Using PBEsol in the unnamed plane-wave code, the band gap is calculated for candidates from 11 crystals that contain gallium in turn until one lies within 0.1 eV of 2.6 eV. The volume per atom of each candidate is known from earlier calculations and is listed below.

```
candidate     structure  volume per atom (Å³)
ScGa5N6              R3                11.814
ScGa3O6              Cm                10.551
GaCuHg2S4           I-4                21.506
Ga4SiSnO10         Amm2                10.990
Sc2Zn2GaInO8         Cm                12.049
Ga7SbAs6            R3m                23.499
GaIn6P7             R3m                24.641
AlGa3In2As6          C2                24.430
AlGaBN3              Pm                 9.077
Ga2O3             P-4m2                11.260
CaGa               Cmcm                24.793
```

The candidates are crystals that contain gallium. For such crystals that contain gallium, earlier results link a larger volume per atom with a smaller band gap in most cases. The choice relies on this link.

The first candidate is Ga7SbAs6, with a band gap of 0.0 eV. The value falls short of the target, so the search moves to a smaller volume per atom. AlGaBN3, at 9.077 Å³, gives 2.6 eV. The result matches the target of 2.6 eV within the tolerance, so this crystal is the one sought.